This search seeks the biaxial strain in the (001) plane at which the in-plane stress of ZrTi2CrC4 (C2/m) equals -4.982 GPa within 0.500 GPa, computed with PBEsol in VASP 6.6.1. The accessible settings are restricted to -1, -0.5, +0.5 and +1 %.

At +0.5 %, the result is 2.582 GPa. The value is too high. Since more stretching needs more tensile stress, the next setting is -0.5 %, which gives -2.654 GPa.

A linear estimate from the last two runs points to about -0.94 %. We run the nearest setting, -1 %, and obtain -5.306 GPa. The result lies within tolerance, so the search stops after three runs.

The following table collects all runs above, in order of execution.

| strain (%) | in-plane stress (GPa) |
|---|---|
| 0.5 | 2.582 |
| -0.5 | -2.654 |
| -1 | -5.306 |